The target is a mean nearest-neighbour distance of 1.9646 Å for ScAlO3 (R32), with a tolerance of 0.0006 Å. The setting to be varied is the strain along [0001] under uniaxial stress. All runs use rigid-ion Morse in LAMMPS. Only the settings -2.4, -1.2, 0, +1.2 and +2.4 % can be computed. Values between them are not available.

At 0 %, the starting point, the value is 1.9698 Å. So far the result is too high. It is known that stretching a crystal usually moves its atoms apart. The search therefore moves to −1.2 %. The value there is 1.9664 Å. The direction was correct, yet the target was not reached. We continue to −2.4 %. The result is 1.9633 Å. Neither −2.4 % nor −1.2 % gives a result within the tolerance, although the target of 1.9646 Å lies between them. No other setting lies in between. The closest result is 1.9633 Å, from −2.4 %. A straight line between the two points meets the target near −1.9 %.